Search over pressure for a prescribed change in volume per atom of TaNbCo6 (P4/mmm)

At which pressure does the change in volume per atom of TaNbCo6 (P4/mmm) come to -4.34 % within 0.20 %? This was determined from a series of PBE calculations performed with GPAW. Runs are available at 4, 8, 12 and 16 GPa and at no other settings.

A calculation at 8 GPa gives a value of -3.03 %.
This is too high, and since a single run does not indicate which direction to take, a second run was performed at 16 GPa. It gives -5.63 %.
A straight line through the last two runs reaches the target at about 12.0 GPa. The nearest available setting is 12 GPa, which gives -4.38 %.
With the target of -4.34 % now matched within the tolerance, the search ends after three runs.